Out of 13 crystals of space group C2, which one has a band gap of 3.1 eV (within 0.2 eV)? To find out, we calculated the band gap for the candidates one after the other, using PW91 in GPAW. Before these calculations, the crystal structures had been relaxed with PBEsol.

The known mean atomic mass values of the candidates are these:

| candidate | mean atomic mass (u) |
|---|---|
| Hf3Si3N8 | 52.27 |
| BaLaBiCl8 | 69.89 |
| Y2TaNbO8 | 48.30 |
| LiCu4BiO4 | 53.41 |
| HfSnSe2S2 | 86.54 |
| Si3GeO8 | 23.74 |
| ZrHfSe2S2 | 81.96 |
| Si2GeSnO8 | 31.29 |
| V2MnNiO7 | 29.77 |
| Zn6Te5Se | 92.44 |
| CO2 | 14.67 |
| Zr3Si3N8 | 33.57 |
| Si3Ge3N8 | 29.59 |

To pick candidates, we used a trend from earlier results for crystals of space group C2. There, a higher mean atomic mass mostly comes with a smaller band gap.

1. We started with CO2, which gives 7.6 eV.
2. The value is above the target, so we picked ZrHfSe2S2, which has a higher mean atomic mass (81.96 u). Its result is 1.6 eV.
3. A linear estimate based on the last two results gives a mean atomic mass of about 65.14 u. Of the remaining crystals, BaLaBiCl8 is closest at 69.89 u, and its result is 3.2 eV.

Since this is within the tolerance of the target, we can stop here.